To find which of 14 films with (11-20) faces has an electron affinity of 3.36 eV, within 0.08 eV, we run PBEsol calculations in VASP on one candidate at a time. Each candidate's band gap is known from earlier calculations and is shown below.

| candidate | crystal structure | film | band gap (eV) |
|---|---|---|---|
| In3As2P(11-20) | P3m1 | 4.3 Å | 1.6 |
| MgHg2Te2S(11-20) | P3m1 | 4.5 Å | 1.7 |
| Na3LiS4(11-20) | P-6m2 | 4.3 Å | 1.7 |
| Ga2AsN(11-20) | P3m1 | 7.2 Å | 0.7 |
| HfSiC2(11-20) | P3m1 | 10.1 Å | 1.4 |
| CdHgTeS(11-20) | R3m | 6.6 Å | 1.0 |
| YH2Cl(11-20) | P6/mmm | 15.2 Å | 0.7 |
| Al3Ga2Sb5(11-20) | R3m | 4.3 Å | 1.2 |
| Al2InBP4(11-20) | P3m1 | 3.8 Å | 1.3 |
| Ge2TeSe(11-20) | R3m | 4.1 Å | 0.5 |
| NaInSe2(11-20) | R-3m | 4.0 Å | 2.3 |
| In2B2AsP3(11-20) | – | 7 Å, As at the surface | 0.5 |
| Hg2SeS(11-20) | P3m1 | 8.5 Å | 0.9 |
| SiGeSn(11-20) | P3m1 | 8.3 Å, H-capped | 1.0 |

Earlier results for films with (11-20) faces show that those with a larger band gap mostly have a smaller electron affinity. We use this to guide the choice. We start with SiGeSn(11-20). Its electron affinity comes out as 3.54 eV. Too high. We pick a crystal with a larger band gap, Al3Ga2Sb5(11-20) (1.2 eV), and get 3.78 eV. The result for Al3Ga2Sb5(11-20) moved away from the target, against the rule of thumb, so band gap is not all that counts. We continue the search. To come down, we choose In3As2P(11-20), whose band gap is larger, at 1.6 eV. Its result is 3.63 eV. A linear estimate from the last two results points to a band gap near 2.3 eV. The closest remaining candidate is NaInSe2(11-20), at 2.3 eV, which gives 3.39 eV. That matches 3.36 eV closely enough, and we have found our crystal.